At which share of Ga replaced by Al does ZnGa4CdO8 (C2/m) have a maximum zone-centre vibration frequency of 704 cm⁻¹? We accept a deviation of 2 cm⁻¹. The calculations use MACE-MPA-0 in MACE. Pick the setting from this list: 25, 50, 75 and 100 %. Other values cannot be run.

The search starts at 50 %, with a result of 688 cm⁻¹. Too low. With only one run, the direction is unknown. So we try 25 % next and get 667 cm⁻¹. From the last two runs, a straight line points to about 69 %. We use 75 %, the nearest available setting. The result is 697 cm⁻¹. The step helped, but not enough. The next run is further on, at 100 %. It gives 704 cm⁻¹. The result is within the tolerance. The search is done.